### The volume per atom of crystals that contain tellurium: selecting a candidate with a desired value

Which of 9 crystals that contain tellurium has a volume per atom of 27.1 Å³, to within 0.2 Å³? To answer this, the volume per atom is calculated with Stillinger-Weber in LAMMPS 22 Jul 2025 for one candidate at a time. The mean atomic mass of each candidate, already known, is listed in the following table.

\begin{tabular}{lr}
\hline
candidate & mean atomic mass (u) \\
\hline
Cd8TeSe4S3 (P3m1) & 90 \\
Hg2TeS (Cm) & 140 \\
Zn2CdHg3Te6 (Cm) & 134 \\
ZnHgTeS (P-4m2) & 106 \\
Cd5Hg3Te6SeS (P1) & 128 \\
Cd6TeSeS4 (C222) & 84 \\
Hg4TeSeS2 (P1) & 134 \\
Zn5Te4Se (Imm2) & 92 \\
Zn3Cd2HgTe6 (P3m1) & 116 \\
\hline
\end{tabular}

Earlier results for crystals that contain tellurium show that those with a higher mean atomic mass mostly have a larger volume per atom, and this guides the choice of candidates.

The first calculation, for Hg2TeS, gives a volume per atom of 29.0 Å³. Being too high, this value points to a crystal with a lower mean atomic mass. Zn3Cd2HgTe6, with 116 u, is calculated next and gives 31.0 Å³. For Zn3Cd2HgTe6, the value departs from the target rather than approaching it. This shows that the mean atomic mass is not all that matters, and further candidates are considered. To lower the result, the search moves to a lower mean atomic mass, selecting Cd6TeSeS4 (84 u). The value obtained is 26.7 Å³. Drawing a straight line through the two most recent results, the target corresponds to a mean atomic mass of approximately 87 u. The closest remaining candidate is Cd8TeSe4S3, at 90 u, which gives 27.3 Å³. Accordingly, this is the crystal that was looked for, and no further candidates need be examined.